**Setting the pressure to hit a target mean nearest-neighbour distance for Ba2LaSbO6 (C2/m)**

The question was which pressure brings the mean nearest-neighbour distance of Ba2LaSbO6 (C2/m) to 2.154 Å, give or take 0.003 Å. I answered it with PET-OMat-S runs in UPET. Keep in mind that the settings are limited to 0, 3, 6 and 12 GPa.

I started at 0 GPa. That gave 2.215 Å. The value so far is too high. We know that pressure usually brings the atoms closer together. So I tried 3 GPa next. It gives 2.197 Å.

A straight line through the two latest results hits the target near 10.2 GPa. The nearest setting is 12 GPa, and there the result was 2.154 Å. This lies within the tolerance of the target. The search took three runs.